Which of the films that contain scandium has the band gap we want?

The task is to find, among 11 films that contain scandium, a crystal whose band gap is 0.735 eV within 0.090 eV. I run PBE in the unnamed plane-wave code for one candidate after another. For each candidate, the mean nearest-neighbour distance is known from earlier work, and I collect the values in the following table.

```
candidate        crystal structure                    film  mean nearest-neighbour distance (Å)
ScTaO4(010)                   C2/c                   5.4 Å                                1.905
GdScSi2(010)                  Amm2                   6.3 Å                                2.632
ScN(001)                 rock salt                  20.3 Å                                2.226
Sc3AlN4(010)                  C2/m                   4.7 Å                                2.018
Sc2VN3(10-10)                    –  8 Å, Sc at the surface                                2.043
Sc2SeC(11-20)                  R3m                   5.7 Å                                2.204
RbScO2(11-20)             P6_3/mmc                   6.6 Å                                2.195
Sc3GaN4(100)                I4/mmm                   9.0 Å                                2.162
Y2Sc3N5(110)                I4/mmm                   7.1 Å                                2.239
Sc2Ta2GaAs(110)               F222                   4.5 Å                                2.718
Y2Sc3AlN6(010)                C2/m                   4.9 Å                                2.169
```

Earlier results for films that contain scandium show that those with a larger mean nearest-neighbour distance mostly have a smaller band gap. I use this to choose the next candidate. My first calculation is for RbScO2(11-20), which gives 2.305 eV. I need a lower value, so I go to a crystal with a larger mean nearest-neighbour distance. For GdScSi2(010), with 2.632 Å, I get 0.000 eV. The result is below the target. I therefore choose ScN(001), with a smaller mean nearest-neighbour distance of 2.226 Å, and get 0.000 eV. I need a higher value, so I go to a crystal with a smaller mean nearest-neighbour distance. For Sc2SeC(11-20), with 2.204 Å, I get 0.724 eV. This is the crystal I was looking for, so the search ends after four runs.